At which strain along [110] under uniaxial stress does the volume per atom of PbS (rock salt) come to 25.931 Å³, within 0.009 Å³? This is determined here with PET-OMAD-S calculations carried out in UPET. Runs can be carried out only at 0, +1, +2 and +3 %, so the answer has to be found among these settings.

As a starting point, a run at 0 % yields 25.739 Å³. Stretching a crystal usually gives it more volume, as is known from physics. With the current value too low, this fixes the side on which the next setting lies, and +2 % was therefore run. Its result was 25.868 Å³. Drawing a straight line through the last two runs places the target near +3.0 %. The closest setting that can be used is +3 %, and there the result is 25.929 Å³. This is close enough to the target to end the search, which took three runs in total.

The table below lists all of the runs described above, in the order in which they were carried out.

| strain (%) | volume per atom (Å³) |
|---|---|
| 0 | 25.739 |
| 2 | 25.868 |
| 3 | 25.929 |